**A worked example: biaxial strain in the (0001) plane and the volume per atom of Co2CuAg (R3m)**

Our question: at what biaxial strain in the (0001) plane does the volume per atom of Co2CuAg (R3m) reach 13.256 Å³, within 0.020 Å³? We answer it with EAM calculations in LAMMPS. Our choice is limited to -1, 0, +1 and +2 %. Any other setting is outside what we can compute.

We start at 0 %. The result is 13.095 Å³.

We are too low at the moment. Recall that stretching a crystal usually gives it more volume. This points us to +1 %, which gives 13.251 Å³.

That meets the target of 13.256 Å³. The answer is +1 %, with 13.251 Å³. It took two runs.